The minimum direct gap of Si3N4 (P31c) is to reach 4.647 eV within 0.007 eV. The shear strain between [1-100] and [0001] needed is found by calculations with PBE in VASP. Runs are possible only at 0, +1.5, +3 and +4.5 %.

First run at 0 % gives 4.720 eV. +1.5 % is tried next, as the first run, made at the outermost setting, came out too high and left settings on one side only. Result: 4.692 eV.

The last two runs, joined by a straight line, put the target near +3.9 %. At +4.5 %, the closest setting available: 4.581 eV. A straight line through the last two results points to about +2.7 %. The nearest setting, +3 %, gives 4.644 eV. The search is complete after four runs, as this result lies within tolerance.